Target density for MnCdS2 (Cm): search over biaxial strain in the (100) plane

For MnCdS2 (Cm), the biaxial strain in the (100) plane giving a density of 4.341 g/cm³ within 0.004 g/cm³ is located by calculations with PBEsol in VASP. Calculations are available only at the following settings: -1, -0.5, 0, +0.5 and +1 %.

Starting at 0 %, the calculation returns 4.305 g/cm³. It is known that stretching a crystal usually lowers its density. As the value was too low, the search moved to −1 %, and the result was 4.349 g/cm³. The runs at −1 % and 0 % enclose the target, so the next run is placed at −0.5 %, yielding 4.327 g/cm³. The search ends without a match. The settings −1 % and −0.5 % are adjacent, and their results bracket the target of 4.341 g/cm³, yet both fall outside the tolerance. The closest result, 4.349 g/cm³, belongs to −1 %. A straight line between the two results meets the target at approximately −0.82 %.

The table below lists all runs described above, in the order in which they were made.

\begin{tabular}{lr}
\hline
strain (\%) & density (g/cm³) \\
\hline
0 & 4.305 \\
-1 & 4.349 \\
-0.5 & 4.327 \\
\hline
\end{tabular}